The task is to find the biaxial strain in the (001) plane at which Ga2AsP (P-4m2) has a volume per atom of 22.207 Å³, to within 0.030 Å³. The answer is sought through PBEsol calculations in GPAW. The settings open to calculation are restricted to 0, +1, +2 and +3 %.

At 0 %, the starting point, the result is 21.778 Å³. The last value was too low, and stretching a crystal usually gives it more volume. Accordingly, +2 % is tried next and yields 22.228 Å³. That result lies within the tolerance, and the search is complete. An interpolation between the runs places the exact value of 22.207 Å³ at about +1.91 %.